# Finding a target electron affinity among films with (11-20) faces

We search 12 films with (11-20) faces for an electron affinity of 2.55 eV, within 0.10 eV. Each candidate is calculated in turn with PBE in VASP. The geometries come from an earlier relaxation with PBEsol. The following table lists the band gap of the candidates. All values come from earlier calculations.

```
candidate         crystal structure              film  band gap (eV)
Mg2ZnCdO4(11-20)               P3m1             5.0 Å           1.85
Al2GaAs3(11-20)                P3m1            10.0 Å           0.73
ScGaN2(11-20)                   R3m             6.6 Å           1.67
Li2NbBiO6(11-20)                R-3             5.2 Å           1.23
SnC(11-20)                 wurtzite  10.7 Å, H-capped           1.95
MgGeN2(11-20)                  R-3m             7.4 Å           0.33
Pb2TeSe(11-20)                 R-3m             4.4 Å           1.28
TlBiS2(11-20)                  R-3m             8.2 Å           1.45
MgZn3O4(11-20)                  R3m             6.4 Å           1.70
Al2CS(11-20)                   P3m1             6.9 Å           1.57
CdSnO3(11-20)                   R-3             8.2 Å           1.25
SiC(11-20)                 wurtzite   9.2 Å, H-capped           2.85
```

In earlier results for films with (11-20) faces, the band gap and the electron affinity mostly move in opposite directions. A larger band gap thus points to a smaller electron affinity. This guides the choice.

1. First comes Pb2TeSe(11-20). Its result is 3.41 eV.
2. Too high. The next candidate should have a larger band gap. MgZn3O4(11-20), at 1.70 eV, gives 3.99 eV.
3. This result goes the wrong way. By the rule of thumb, MgZn3O4(11-20) should have come closer. Clearly the band gap is not the only factor. The search continues. Since the result is too high, SiC(11-20) comes next. Its band gap of 2.85 eV is larger. The calculation gives 2.25 eV.
4. This lies below the target. We therefore try SnC(11-20), whose band gap is smaller, at 1.95 eV. Its result is 2.61 eV.

This meets the target of 2.55 eV, so the search ends here.